We look for a crystal among 11 films that contain niobium whose work function is 4.291 eV, to within 0.040 eV. Each candidate is calculated in turn with PBE, using the unnamed plane-wave code. For each candidate, the mean nearest-neighbour distance is already known from previous calculations. The values are:

```
candidate          crystal structure                    film  mean nearest-neighbour distance (Å)
ScNbSi2(010)                  Pmc2_1                  15.6 Å                                2.536
Ta2NbC3(10-10)                 P-3m1                  13.7 Å                                2.141
Nb2VSn(010)                     Ama2                   3.7 Å                                2.561
NbW2Mo(001)                        –  9 Å, Nb at the surface                                2.690
Ti3NbAl2C2(11-20)               P3m1                   4.6 Å                                2.223
NbPS(001)                       Immm                  18.0 Å                                2.469
Nb3Co8(100)                     C2/m                  12.0 Å                                2.487
HfTaNb2N4(11-20)                P3m1                   6.0 Å                                2.080
HfTaNb2C3(11-20)                 R3m                   7.9 Å                                2.129
TaNb2N3(10-10)                   R32                   4.4 Å                                2.107
SrNb2PbO6(100)                 I-42m                  11.5 Å                                2.087
```

The choice of candidates is guided by earlier results for films that contain niobium, in which a larger mean nearest-neighbour distance mostly came with a larger work function.

The search begins with Ti3NbAl2C2(11-20). Its calculated work function is 3.725 eV.

This is too low, so a crystal with a larger mean nearest-neighbour distance is next: Nb3Co8(100), whose mean nearest-neighbour distance is 2.487 Å. It gives 4.270 eV.

This crystal is the one sought, and the search ends with two runs in total.